## Finding the strain along [010] under uniaxial stress that sets the minimum direct gap of AlInS3 (Cm)

Question: at which strain along [010] under uniaxial stress does the minimum direct gap of AlInS3 (Cm) reach 1.832 eV, within 0.008 eV? We answer this with PBE+D3(BJ) calculations in VASP. Only the settings -3, -2, -1 and 0 % are available for runs.

Starting point: 0 %. This gives 1.929 eV. Run one sat at the edge of the available settings. The value it gave was too high. So the search can only move one way from here. Next up is -1 %, which gives 1.890 eV.

Right direction, too short a step. A run at -3 % gives 1.778 eV. The last two runs suggest, by a straight line, a setting of about -2.0 %. The closest we can use is -2 %. It gives 1.834 eV. This value is close enough to the target of 1.832 eV. The search took four runs.